The question addressed here is what strain along [111] under uniaxial stress gives C (diamond) a density of 3.47 g/cm³, to within 0.01 g/cm³. Each step is a calculation with SCC-DFTB, carried out in DFTB+. The available settings are limited to -2.4, -1.2, 0, +1.2 and +2.4 %.

Starting at 0 %, the value obtained is 3.54 g/cm³. The value so far is too high. Since stretching a crystal usually lowers its density, the next run used +1.2 %, which gave 3.51 g/cm³. On a straight-line estimate the target falls at about +2.8 %, so the next run is at the nearest setting, +2.4 %. It gives 3.47 g/cm³. This is within the tolerance of the target, so the search ends here.